The question was at which pressure the Grüneisen parameter of InP (zinc blende) reached 0.16, within 0.03. I answered it with calculations using PET-OMAD-S in UPET 0.3.1. I was limited to runs at 0, 2, 4 and 6 GPa, so no intermediate settings were tried.

I started at 0 GPa, which gave 0.49. The result from the first run, made at an end setting, was too high. Because no setting existed past that end, the search could only continue in one direction, and 2 GPa gave 0.45. That moved in the right direction but fell short, so I went further, to 6 GPa, which gave 0.07. Between 2 GPa and 6 GPa the result crossed the target, so I picked 4 GPa in that range. The result was 0.22. The target of 0.16 could not be reached with the available settings. It sat between the results for the adjacent settings 4 GPa and 6 GPa, neither of which was within the tolerance. 4 GPa was the closer one, at 0.22, and linear interpolation suggested about 4.8 GPa.